Search of crystals that contain germanium by density

The candidates are 15 crystals that contain germanium. The goal is a density of 4.144 g/cm³, within 0.200 g/cm³. We calculate the density of one candidate after another, with PET-OMat-S in UPET. Each candidate's mean atomic mass is known in advance. It is given below.

| candidate | structure | mean atomic mass (u) |
|---|---|---|
| Ru4Ge3Pb | R3 | 103.7 |
| Si5GeSnC5 | P3 | 32.7 |
| Si5Ge2Sn5 | P3m1 | 73.3 |
| SiGe4C | Cm | 55.1 |
| Co2SiGe | P2_1/m | 54.6 |
| Zn3Si2GeN6 | P31m | 34.1 |
| Si2Ge7Sn | Imm2 | 68.3 |
| Ga2FeMoGe2 | P-4m2 | 72.8 |
| Ni2RuGe | Heusler | 72.8 |
| PdRuSiGe | P2_1 | 77.1 |
| TiNi4GeO8 | F-43m | 34.5 |
| Ge3Pb | P3m1 | 106.3 |
| GeSn4Te5 | I4 | 118.5 |
| HfSiGe2O8 | C2 | 40.0 |
| Si4Ge6SnPb | Pm | 72.8 |

Among crystals that contain germanium, earlier results link mean atomic mass and density. A higher mean atomic mass mostly means a higher density. We pick candidates on that basis.

We begin with Zn3Si2GeN6 and get 5.070 g/cm³. That is too high. So a crystal with a lower mean atomic mass is next: Si5GeSnC5, with 32.7 u. It gives 4.227 g/cm³. This is the crystal we were looking for.